Among 11 crystals of space group C2/m, one with a band gap of 3.473 eV, within 0.100 eV, was sought. Candidates were calculated one after another with HSE03, using VASP 6.6.1. Structural relaxation had been done beforehand with PBE. For all candidates, the mean atomic mass was known beforehand:

\begin{tabular}{lr}
\hline
candidate & mean atomic mass (u) \\
\hline
V2Zn2O7 & 31.33 \\
Li2CoRhO4 & 29.96 \\
CdBiS2Br & 93.08 \\
Sc2Al3GaN6 & 27.05 \\
NaCrO2 & 26.75 \\
NaCrSe2 & 58.23 \\
V2Mn2O7 & 29.43 \\
FeRuBi2O6 & 67.09 \\
CaMnTe2 & 87.55 \\
SiGe3O8 & 31.16 \\
Pb3SeS2 & 127.45 \\
\hline
\end{tabular}

In earlier results for crystals of space group C2/m, those with a higher mean atomic mass tended to have a smaller band gap. Candidates were chosen with this in mind.

The first candidate was CaMnTe2, whose band gap came out as 1.877 eV.

The result was too low, so a crystal with a lower mean atomic mass was taken next: NaCrSe2, whose mean atomic mass is 58.23 u. It gave 1.161 eV.

For NaCrSe2, the result departed from the target in spite of its mean atomic mass, so the rule of thumb did not fully hold. A candidate with a lower mean atomic mass was needed because the result was too low. NaCrO2, with 26.75 u, gave 4.275 eV.

Drawing a straight line through the previous two results pointed to a mean atomic mass of about 34.86 u. Among those left, V2Zn2O7 (31.33 u) was closest. Its result was 3.393 eV.

The crystal therefore met the requirement, and the search stopped here.